The aim is to find the pressure that brings the band gap of Mg2SiO4 (Pnma) to 6.879 eV with a tolerance of 0.020 eV. Calculations are carried out at the HSE06@PBE level in GPAW. Prior to these calculations, all structures were relaxed using PBEsol. The settings considered here are limited to 0, 1.5, 3, 4.5 and 6 GPa.

An initial run at 0 GPa yields 6.636 eV.

The starting setting lay at the end of the available range and produced a value that was too low. Only settings on one side are thus admissible, and 3 GPa, tested next, gives 6.796 eV.

A straight line through the last two runs reaches the target at approximately 4.6 GPa. The nearest available setting, 4.5 GPa, gives 6.871 eV.

This value meets the target within the tolerance, and no further calculations are required.